**Screening films with (100) faces by electron affinity**

This part looks for a crystal among 8 films with (100) faces whose electron affinity is 2.49 eV, with a tolerance of 0.06 eV. Candidates are calculated one after the other with optB88-vdW, using CP2K. The crystal structures used here had been relaxed beforehand with a different method, r2SCAN. The band gap of each candidate is already known from earlier calculations and is listed in the table below.

\begin{tabular}{lrrr}
\hline
candidate & crystal structure & film & band gap (eV) \\
\hline
AlGa2SbAs2(100) & I-4m2 & 8.2 Å & 0.8 \\
Sc5InN6(100) & C2/m & 9.6 Å & 0.7 \\
HfTiO4(100) & I-4m2 & 3.9 Å & 3.7 \\
HfO2(100) & P4\_2/nmc & 7.1 Å & 3.9 \\
GaIn4Sb5(100) & I-4m2 & 9.3 Å & 0.5 \\
Ga5AsP3N(100) & Imm2 & 7.5 Å & 0.5 \\
ZrS2(100) & Pca2\_1 & 12.8 Å & 1.2 \\
RhP2(100) & P2\_1/c & 15.8 Å & 0.1 \\
\hline
\end{tabular}

For films with (100) faces, previous calculations suggest that a larger band gap usually goes together with a smaller value of the electron affinity. The search made use of this trend.

The first candidate is AlGa2SbAs2(100), and its electron affinity comes out as 4.10 eV.

Since the result is above the target, a crystal with a larger band gap is chosen next. This is HfTiO4(100), whose band gap is 3.7 eV, and it gives 3.81 eV.

The value is too high. The next choice is therefore HfO2(100), which has a larger band gap of 3.9 eV, and its result is 2.47 eV.

Since this lies within the tolerance, this crystal is the one being searched for.